**Picking a crystal from crystals that contain indium to match a set minimum optical phonon frequency**

Problem: which of 15 crystals that contain indium has a minimum optical phonon frequency of 106.1 cm⁻¹, within 5.0 cm⁻¹? I calculate the minimum optical phonon frequency with PBEsol in SIESTA, one candidate at a time. For each candidate I already know the bulk modulus from earlier calculations:

| candidate | bulk modulus (GPa) |
|---|---|
| GaInSbP (Pmm2) | 57 |
| LaIn3 (Cu3Au type) | 57 |
| In2AuSn2 (I4mm) | 57 |
| LiInS2 (I-42d) | 39 |
| ScInO3 (R32) | 171 |
| AlIn3Bi2P2 (R3m) | 48 |
| InPS4 (I-4) | 27 |
| InPtSn (half-Heusler) | 104 |
| In2CO (P-6m2) | 121 |
| ScInO3 (R3m) | 163 |
| In2AsP (P-4m2) | 60 |
| AlGaIn2O6 (P-6m2) | 184 |
| InCuTeS (R3m) | 57 |
| In3SbAsP (P3m1) | 54 |
| YInN2 (P4/mmm) | 164 |

In earlier results for crystals that contain indium, the minimum optical phonon frequency is mostly higher when the bulk modulus is higher. This tells me which candidate to try.

1. First I calculate In2AsP: 57.2 cm⁻¹.
2. The result is below the target. Next I try In2CO, whose bulk modulus is higher (121 GPa), and obtain 104.4 cm⁻¹.

This is the crystal I was looking for, found after two runs.